Screening crystals that contain indium by band gap

Among 9 crystals that contain indium, which one reaches a band gap of 3.72 eV, to within 0.10 eV? Candidates are calculated one by one with HSE06@PBE in GPAW. The crystal structures had been relaxed with LDA before these calculations.

The mean atomic mass of each candidate is already known and is listed below.

| candidate | mean atomic mass (u) |
|---|---|
| Li2InCl5 (I4/m) | 38.2 |
| AlInAs2 (P-4m2) | 72.9 |
| CsInF3 (Fm-3m) | 60.9 |
| AlIn2As2P (Cm) | 72.9 |
| In2AsP (P3m1) | 83.9 |
| Al2In2SbAs3 (Pm) | 78.8 |
| NaInF4 (R-3m) | 35.6 |
| Al2InN3 (P3m1) | 35.1 |
| GaIn2AsP2 (Imm2) | 72.7 |

The choice is guided by earlier results for crystals that contain indium. In these, crystals with a higher mean atomic mass mostly have a smaller band gap.

1. The calculation for GaIn2AsP2, the first candidate, gives 1.45 eV.
2. Too low, so I pick Li2InCl5, whose mean atomic mass is lower at 38.2 u. Its result is 4.06 eV.
3. Too high, so I pick CsInF3, whose mean atomic mass is higher at 60.9 u. Its result is 3.48 eV.

Summary after three runs: the search found no crystal. With 3.72 eV as the target, the search rule and the results in hand place the wanted mean atomic mass between 38.2 u and 60.9 u, and no remaining candidate has a value there. The closest result was 3.48 eV, for CsInF3.